### Locating the strain along [001] under uniaxial stress at which Zr2NbAlO8 (I-4) attains a given minimum direct gap

The aim here is to find the strain along [001] under uniaxial stress for which Zr2NbAlO8 (I-4) has a minimum direct gap of 2.95 eV, within 0.01 eV, using PBE calculations in SIESTA. Prior to these calculations, the structures were relaxed with r2SCAN. Runs are limited to -3, -2, -1 and 0 %, and no intermediate settings are available.

At 0 %, the starting point, the result is 3.14 eV.

A value that is too high at the outermost setting leaves only one direction for the search. The next run therefore used -2 %, and the value obtained was 3.02 eV.

A linear estimate from the last two results places the target near -3.2 %. We therefore run at -3 %, the closest available setting, and obtain 2.95 eV.

This lies within the tolerance, and the search is complete after three runs in total.